# An effective hole mass to order: choosing from crystals of space group R3

The task: find among 9 crystals of space group R3 one whose effective hole mass is 0.90 mₑ, within 0.07 mₑ. I worked through the candidates one at a time with LDA in GPAW. The atomic positions and cells had been relaxed with r2SCAN before I ran these calculations. Before choosing, it helps to look at the band gap of the candidates, which earlier calculations have already supplied. The table below gathers them.

```
candidate   band gap (eV)
Li2SnTeO6           2.044
CsHgAs3O6           1.537
AlGa3O6             3.437
LuAlGa2S6           1.078
Zn2SiSnO6           2.108
Sc2GaInSe6          0.902
LuAlGa2Se6          0.358
ScAlGa2O6           3.613
Zn2GeSnO6           1.450
```

Among crystals of space group R3, earlier results suggest that a larger band gap mostly goes with a larger effective hole mass. That gave me a way to choose.

The first candidate is LuAlGa2Se6, and its effective hole mass comes out as 0.76 mₑ. Falling short of the target, I turned to a crystal with a larger band gap, Sc2GaInSe6 at 0.902 eV. It gives 0.80 mₑ. Drawing a straight line through the last two results, I expect the target near a band gap of 2.262 eV. The closest candidate left is Zn2SiSnO6, at 2.108 eV, which gives 2.48 mₑ. Fitting a straight line to the last two results suggests a band gap of about 0.974 eV. The nearest remaining candidate, LuAlGa2S6 with 1.078 eV, gives 0.91 mₑ. With this, the search is over: this crystal is the one I was after.